Screening films with (11-20) faces that contain nitrogen for a target work function

Calculations with PBEsol in Quantum ESPRESSO 7.5, one candidate at a time, are used to find which of 17 films with (11-20) faces that contain nitrogen has a work function of 4.510 eV, allowing 0.050 eV.

Earlier calculations already provide the mean nearest-neighbour distance of each candidate, listed in the table below.

```
candidate        crystal structure                    film  mean nearest-neighbour distance (Å)
Al2PN(11-20)                  R-3m                   6.3 Å                                 2.01
TaNbN2(11-20)                P-6m2                   8.9 Å                                 2.10
HfMoCN(11-20)                 P3m1                   7.4 Å                                 2.09
HfMoN2(11-20)                P-6m2                   7.3 Å                                 2.10
Ba3NaN(11-20)             P6_3/mmc                   8.3 Å                                 2.97
NbN(11-20)                       –  9 Å, Nb at the surface                                 2.14
CrN(11-20)                P6_3/mmc                   5.3 Å                                 1.88
Zr2CN(11-20)                  R-3m                   6.5 Å                                 2.15
VN(11-20)                  WC type                   4.1 Å                                 1.94
TaVN2(11-20)                 P-6m2                   5.7 Å                                 1.99
HfTiCN(11-20)                  R3m                   4.7 Å                                 2.10
ZrMoN2(11-20)                P-6m2                   5.9 Å                                 2.08
WMo3N4(11-20)                P-6m2                   4.3 Å                                 2.05
Hf4Al2CN(11-20)              P-3m1                   4.8 Å                                 2.29
Sc3InN4(11-20)                R-3m                   4.8 Å                                 2.17
ZrTiN2(11-20)                P-6m2                   9.1 Å                                 2.08
Sc3AlN4(11-20)                R-3m                   4.7 Å                                 2.07
```

Earlier results for films with (11-20) faces that contain nitrogen offer a useful guide: among them, a larger mean nearest-neighbour distance mostly goes with a smaller work function. That pattern shapes the choice of which candidate to try.

To start with, HfMoN2(11-20) is calculated and gives 4.103 eV. Since the value is below the target, the search moves to a crystal with a smaller mean nearest-neighbour distance, namely CrN(11-20) (1.88 Å), which gives 4.534 eV. With that, the target of 4.510 eV is met within the tolerance, and the search has found its crystal after two runs.